For GaAs (zinc blende) we are looking for the shear strain between [110] and [001] that gives a minimum direct gap of 0.189 eV, with a tolerance of 0.006 eV. The calculations use PBE+D3 in GPAW 26.7.0. Keep in mind that runs are possible only at 0, +1.5, +3 and +4.5 %, and at no other setting.

First we try +4.5 %. The result is 0.163 eV. Since the first run sat at one end of the range and its value was already too low, there is only one direction left to go. So we move to +1.5 %, which gives 0.234 eV.

From the last two runs, a linear estimate says about +3.4 %. We go to +3 %, as close as we can get, and the result is 0.187 eV. This result is close enough to the target of 0.189 eV, which ends the search.